The aim is to find, among 8 point defects in crystals that contain aluminium, one whose substitution energy is 7.03 eV to within 0.08 eV. Each candidate is calculated in turn with PBE+D3(BJ), using CP2K 2026.2.

Below is the change in volume per atom of each candidate, as found in earlier calculations.

| candidate | crystal structure | defect | change in volume (%) |
|---|---|---|---|
| Al2SbAs | P-4m2 | Ge-doped, cell of 32 atoms | 0.67 |
| Al2Ga2PN3 | P3m1 | S-doped, cell of 32 atoms | 0.12 |
| GaAlAs2 | P-4m2 | In-doped, cell of 32 atoms | 1.40 |
| Al2GaSb3 | P3m1 | P-doped, cell of 24 atoms | -2.84 |
| AlCuTe2 | I-42d | Zn-doped, cell of 32 atoms | -0.20 |
| AlGaInP3 | P3m1 | Cd-doped, cell of 36 atoms | 0.94 |
| CaAlF5 | C2/c | Pb-doped, cell of 28 atoms | 5.66 |
| Al4AsP3 | R3m | Ge-doped, cell of 32 atoms | 0.24 |

In earlier results for point defects in crystals that contain aluminium, the ones whose change in volume per atom is larger mostly have a substitution energy that is higher, so the change in volume per atom is a useful guide here.

1. The search begins with S-doped Al2Ga2PN3. Its substitution energy is -0.44 eV.
2. That is too low, so a crystal with a larger change in volume per atom is next: Pb-doped CaAlF5, whose change in volume per atom is 5.66 %. It gives 7.07 eV.

So this is the one, and no further candidates need checking.